The aim is to find which of 9 crystals of space group Cmcm has a density of states near the Fermi level of 0.154 states/eV per atom, within 0.010 states/eV per atom. The density of states near the Fermi level is calculated for one candidate at a time, with PW91 in FLEUR. Each crystal structure had first been relaxed using PBE.

The following table lists the mean atomic mass, which is known for every candidate.

| candidate | mean atomic mass (u) |
|---|---|
| CaAg | 74.0 |
| ZrSbH3 | 43.2 |
| ZrGeH3 | 33.4 |
| TiFeO3 | 30.3 |
| VB | 30.9 |
| ZrSiH3 | 24.5 |
| ZrPbH3 | 60.3 |
| YGe | 80.8 |
| SrPb | 147.4 |

Among crystals of space group Cmcm, a higher mean atomic mass mostly goes with a higher density of states near the Fermi level, as earlier results show. The search uses this to choose the next candidate.

1. The first candidate is ZrPbH3. Its density of states near the Fermi level comes out as 0.204 states/eV per atom.
2. The result is above the target. The next candidate, ZrGeH3, has a lower mean atomic mass of 33.4 u and gives 0.147 states/eV per atom.

This crystal is therefore the one that was sought.